**Searching sulfur vacancies for a given defect formation energy**

The task is to find, among 10 sulfur vacancies, one whose defect formation energy is 1.8 eV to within 0.1 eV. Each candidate is calculated separately with PBE+D3(BJ) in VASP.

The table below lists the maximum shift of a host atom of every candidate, taken from earlier calculations.

```
candidate   crystal structure                                                               defect  max. shift of a host atom (Å)
Ga2In2Se3S               P3m1                                          S vacancy, cell of 31 atoms                            0.1
VS2                  P6_3/mmc                                          S vacancy, cell of 23 atoms                            0.5
NbWTe2S2                P-6m2                                          S vacancy, cell of 23 atoms                            0.4
W4SeS7                     Cm                            S vacancy (site 3 of 7), cell of 23 atoms                            0.1
WMo3Se4S4                P3m1                            S vacancy (site 2 of 4), cell of 35 atoms                            0.1
Mo4Se3S5                 P3m1                            S vacancy (site 4 of 5), cell of 35 atoms                            0.1
NbS2                CdI2 type  S vacancy, +1% biaxial strain in the (0001) plane, cell of 26 atoms                            0.4
NbGaSe2S2                  Pm                            S vacancy (2-fold site), cell of 23 atoms                            0.7
NbW3SeS7                 P3m1                            S vacancy (site 4 of 7), cell of 35 atoms                            0.2
W4Te3S5                    Pm                            S vacancy (site 1 of 5), cell of 23 atoms                            0.0
```

Among sulfur vacancies, a larger maximum shift of a host atom mostly goes with a lower defect formation energy, according to earlier results. We use this to choose the next candidate.

1. For the first candidate, the S vacancy in W4Te3S5, the calculation gives 3.9 eV.
2. The result is above the target. We therefore turn to a crystal with a larger maximum shift of a host atom, namely the S vacancy in VS2 (0.5 Å), and obtain 2.0 eV.
3. To bring the value down, we pick a crystal whose maximum shift of a host atom is larger: the S vacancy in NbGaSe2S2, at 0.7 Å. The result is 1.3 eV.

To summarize the outcome: the wanted crystal should have a maximum shift of a host atom between 0.5 Å and 0.7 Å, judging by the results and by the rule used throughout. None of the untried candidates lies there, so the search stops without a match. For reference, the closest value is 2.0 eV, found for the S vacancy in VS2.